The mean nearest-neighbour distance across crystals of space group Amm2: a search for a set value

Among 10 crystals of space group Amm2, one with a mean nearest-neighbour distance of 2.487 Å to within 0.040 Å is sought. Candidates are calculated one after another, using r2SCAN in the unnamed plane-wave code.

The table below gives the known mean atomic mass of every candidate.

| candidate | mean atomic mass (u) |
|---|---|
| TaNbO5 | 50.6 |
| Ba2VSbO6 | 54.3 |
| Ti3SiN2 | 33.3 |
| Hf3WSi8 | 78.7 |
| Al4Ag3 | 61.6 |
| ScZrGa2Ge2 | 70.1 |
| KLaRu2O6 | 47.6 |
| KLaHf2O6 | 63.1 |
| RbAgB2F8 | 30.6 |
| Al3B3AsN5 | 21.5 |

For crystals of space group Amm2, earlier results indicate that the mean nearest-neighbour distance is mostly larger where the mean atomic mass is higher. This trend is used to select the next candidate. Starting with Al4Ag3, the calculated mean nearest-neighbour distance is 2.695 Å. This is above the target, so a crystal with a lower mean atomic mass is taken next: TaNbO5, with a mean atomic mass of 50.6 u. It gives 1.929 Å. The last two results, taken on a straight line, reach the target at a mean atomic mass of approximately 58.6 u. The candidate closest to this value is Ba2VSbO6 (54.3 u), for which the result is 1.945 Å. The search concludes with no crystal identified. By the guiding rule and the values obtained in three runs, the mean atomic mass of the wanted crystal should lie between 54.3 u and 61.6 u. Among the candidates not yet tried, none has a mean atomic mass in that range. Of the results, Al4Ag3 came closest, at 2.695 Å.